A crystal with a chosen density among crystals of space group Immm that contain sulfur

Task: among 8 crystals of space group Immm that contain sulfur, find one with a density of 5.613 g/cm³, within 0.060 g/cm³. Method: r2SCAN. Program: VASP. One candidate per run.

The candidates, with their known mean atomic mass:

| candidate | mean atomic mass (u) |
|---|---|
| Sn3Se2S | 91.0 |
| Ge2PbS3 | 74.8 |
| CrGe2SeS2 | 56.7 |
| Cd3Se2S | 87.9 |
| ZnPb2S3 | 96.0 |
| Sn5Se4S | 94.1 |
| HgPb2S3 | 118.5 |
| CdPb2S3 | 103.8 |

The choice uses a trend seen before in crystals of space group Immm that contain sulfur. Crystals of this kind with a higher mean atomic mass mostly have a higher density.

First candidate: CdPb2S3. Its density comes out at 7.025 g/cm³.

This is too high. The next choice is Ge2PbS3, whose mean atomic mass is lower, at 74.8 u. It gives 5.625 g/cm³.

This is the crystal we were looking for. No further candidate is needed.